Here we have 12 crystals of space group C2/c, and we want the one whose band gap is 2.65 eV, give or take 0.10 eV. The band gap of each candidate gets calculated with PBEsol in Quantum ESPRESSO, one after the other. We can write down the formation energy for each candidate, since earlier calculations already give it:

| candidate | formation energy (eV/atom) |
|---|---|
| Cd2P3I | −0.287 |
| CaGeSnO5 | −2.177 |
| La2SeO6 | −2.448 |
| KNaTiO3 | −2.511 |
| Y2ZrO5 | −3.583 |
| NaVO3 | −2.346 |
| Co4B3 | −0.309 |
| CsSbO2 | −1.518 |
| Sc2InN3 | −1.321 |
| CuAg2O3 | −0.289 |
| PdAs2 | −0.268 |
| Ba2CdO3 | −2.095 |

We can lean on earlier results here. For crystals of space group C2/c, a higher formation energy mostly comes with a smaller band gap.

1. We start with CsSbO2, whose band gap comes out as 2.38 eV.
2. Below the target. Next is Ba2CdO3, whose formation energy is lower at −2.095 eV/atom, giving 2.07 eV.
3. That didn't go as expected. With Ba2CdO3 we landed further from the target, so clearly the formation energy isn't all that matters. To bring the value up, the next candidate needed a lower formation energy, so I took KNaTiO3 (−2.511 eV/atom), which gave 3.68 eV.
4. Taking a straight line through the last two results, the target lands at a formation energy near −2.245 eV/atom, so we try CaGeSnO5, at −2.177 eV/atom, and get 2.66 eV.

So the search is over, since this crystal is the one being looked for.